## How I found the pressure for a chosen mean nearest-neighbour distance in LaFeS3 (R3m)

The question is at which pressure the mean nearest-neighbour distance of LaFeS3 (R3m) reaches 2.351 Å, within 0.002 Å. I answered it with PBE calculations in VASP. Runs are only possible at 0, 1.5, 3, 4.5 and 6 GPa, so I'll stick to those.

I started at 0 GPa and got 2.395 Å. So far the value is too high. We know that pressure usually brings the atoms closer together, so the next setting I tried was 3 GPa. It gave 2.371 Å.

A linear estimate from the last two runs gives roughly 5.5 GPa, so the next run was at 6 GPa, the closest I can do, with 2.351 Å. That falls inside the tolerance, and the search took three runs in total.